Searching crystals of space group R-3m for a target entropy at 298 K

Which of 12 crystals of space group R-3m reaches an entropy at 298 K of 21.5 J/(K·mol of atoms), within 0.7 J/(K·mol of atoms)? We answer by computing candidates in turn with PBEsol in Quantum ESPRESSO. Previous calculations provide the mean nearest-neighbour distance for all candidates. The table below collects them.

```
candidate  mean nearest-neighbour distance (Å)
NaYS2                                   2.7657
ScAlN2                                  2.1107
NaTaN2                                  2.1988
TaAl2B6                                 1.9489
Ta2NbB6                                 1.9953
NaYSe2                                  2.8845
Ti2TaB6                                 1.9594
NaYO2                                   2.3373
Nb2VB6                                  1.9555
CdCN2                                   1.5164
Zr2AlB6                                 2.0031
LaOF                                    2.4429
```

Among crystals of space group R-3m, those with a larger mean nearest-neighbour distance mostly have a higher entropy at 298 K, according to earlier results. The search uses this trend.

The first candidate is Ta2NbB6. Its entropy at 298 K comes out as 14.8 J/(K·mol of atoms). The result is too low. We therefore pick a crystal with a larger mean nearest-neighbour distance: NaTaN2, at 2.1988 Å. It gives 20.7 J/(K·mol of atoms). The last two results define a straight line. It meets the target at a mean nearest-neighbour distance of roughly 2.2264 Å. We take NaYO2 (2.3373 Å), the nearest candidate left, and obtain 22.2 J/(K·mol of atoms). It matches 21.5 J/(K·mol of atoms) within the tolerance. The search ends after three runs.